Calculations with r2SCAN+D3(BJ)-ATM in the unnamed code are used to find the strain along [0001] under uniaxial stress at which Si5SnC6 (P3m1) has a density of 4.227 g/cm³, within 0.009 g/cm³. No settings other than -4.5, -3, -1.5 and 0 % can be used for runs.

The search is started at 0 %, where 4.110 g/cm³ is obtained.

The value obtained so far is too low. Since stretching a crystal usually lowers its density, −3 % was run next, and 4.207 g/cm³ was obtained.

Since the target was approached but not reached, the next run is made further on, at −4.5 %, giving 4.254 g/cm³.

The search ends without a setting being found. The results for −4.5 % and −3 %, which are neighbours among the available settings, enclose 4.227 g/cm³, yet both lie outside the tolerance. −3 % comes closest, at 4.207 g/cm³. By linear interpolation, 4.227 g/cm³ would be reached at about −3.6 %.